The task is to find which of 12 films that contain mercury has an ionisation energy of 5.923 eV, to within 0.040 eV. Calculations with PBEsol in GPAW give the ionisation energy of one candidate at a time. The following table reports the mean nearest-neighbour distance of each candidate as known from earlier calculations.

```
candidate         crystal structure    film  mean nearest-neighbour distance (Å)
ZnHg2Te2Se(100)                Imm2   8.8 Å                               2.6050
Cd2HgTeS2(11-20)               P3m1   6.4 Å                               2.5338
CsYHgSe3(110)                  Cmcm  12.2 Å                               2.7941
MgHg2Te3(100)                 I-4m2   4.6 Å                               2.7400
K4HgP2(11-20)                  R-3m  14.0 Å                               2.8394
HgS(110)                zinc blende  12.5 Å                               2.4955
HgTe(10-10)                wurtzite  16.0 Å                               2.7838
Zn2HgTe3(11-20)                P3m1   6.6 Å                               2.6186
Zn2CdHgS4(010)                   Cm   5.9 Å                               2.3235
ZnHgSeS(11-20)                  R3m   6.1 Å                               2.3579
MgHgSe2(11-20)                  R3m   4.3 Å                               2.5304
CdHgS2(100)                  Pmn2_1   8.3 Å                               2.4747
```

Earlier results for films that contain mercury show that those with a larger mean nearest-neighbour distance mostly have a lower ionisation energy, and this guides the choice of the next candidate.

First in line is ZnHg2Te2Se(100), with a calculated ionisation energy of 5.055 eV.

The value lies below the target, and CdHgS2(100), with a smaller mean nearest-neighbour distance of 2.4747 Å, comes next. The calculation yields 5.912 eV.

This crystal fits the target of 5.923 eV, and the search concludes after two runs in total.